Which of these 9 crystals that contain zirconium has an effective electron mass of 0.229 mₑ, to within 0.020 mₑ? We find out by calculating candidates one after another with GLLB-SC in GPAW 26.7.0. The crystal structures had been relaxed beforehand with r2SCAN. For each candidate, the band gap from earlier calculations is listed below.

| candidate | structure | band gap (eV) |
|---|---|---|
| Zr3Ge3N8 | R3 | 3.75 |
| Zr2Pb4Sb2O13 | Imm2 | 3.35 |
| Zr2CN4 | P-3m1 | 3.76 |
| ZrHf3O8 | P-4m2 | 7.56 |
| PbZrO3 | Amm2 | 4.79 |
| Zr2Hf2SeS7 | Cm | 1.37 |
| ZrSi3GeSnN8 | R3m | 2.17 |
| ZrSnTeS3 | P1 | 1.75 |
| BaSrZrTiO6 | F-43m | 4.75 |

The choice is guided by earlier results for crystals that contain zirconium, where a larger band gap usually came with a larger effective electron mass.

1. First up is Zr2Pb4Sb2O13, with an effective electron mass of 0.401 mₑ.
2. Since the value is too high, we try ZrSi3GeSnN8, which has a smaller band gap of 2.17 eV. Result: 0.224 mₑ.

This crystal fits the requirement, which wraps up the search after two runs.